### Searching crystals that contain platinum for a wanted density

Out of 12 crystals that contain platinum, we want the one with a density of 10.7 g/cm³, within 0.3 g/cm³. Calculations use PBEsol in the unnamed code and treat one candidate at a time. The mean atomic mass is already known for every candidate and is listed below.

```json
[
  {"candidate": "Fe4Co3Pt (Im-3m)", "mean atomic mass (u)": 74},
  {"candidate": "Fe3Ni5Pt8 (Amm2)", "mean atomic mass (u)": 126},
  {"candidate": "Pt2RhIr (P3m1)", "mean atomic mass (u)": 171},
  {"candidate": "AgPtBi2 (P-3m1)", "mean atomic mass (u)": 180},
  {"candidate": "Pt2Ru2SiGe (R3m)", "mean atomic mass (u)": 116},
  {"candidate": "Ni4PdPt2 (R3m)", "mean atomic mass (u)": 104},
  {"candidate": "Mn3Ni8Pt (C2/m)", "mean atomic mass (u)": 69},
  {"candidate": "Al3NiPt (P3m1)", "mean atomic mass (u)": 67},
  {"candidate": "Ti3PtSi4 (Pm)", "mean atomic mass (u)": 56},
  {"candidate": "Al3NiCuPt (P4mm)", "mean atomic mass (u)": 66},
  {"candidate": "FePdPt2 (P4/mmm)", "mean atomic mass (u)": 138},
  {"candidate": "Hf2CoNi2PtSi4 (Cm)", "mean atomic mass (u)": 84}
]
```

Previous results for crystals that contain platinum indicate that the density is mostly higher when the mean atomic mass is higher. That helps us choose among the candidates.

We start with Pt2Ru2SiGe and obtain 12.6 g/cm³. That is too high, so the next candidate has a lower mean atomic mass: Ni4PdPt2, with 104 u. It gives 13.7 g/cm³. Against the expected trend, Ni4PdPt2 takes us further from the target. The mean atomic mass alone does not decide the outcome, and we go on. As the result exceeds the target, the next candidate should have a lower mean atomic mass. Fe4Co3Pt, with 74 u, yields 10.5 g/cm³. This is the crystal that meets the target of 10.7 g/cm³, so the search is complete.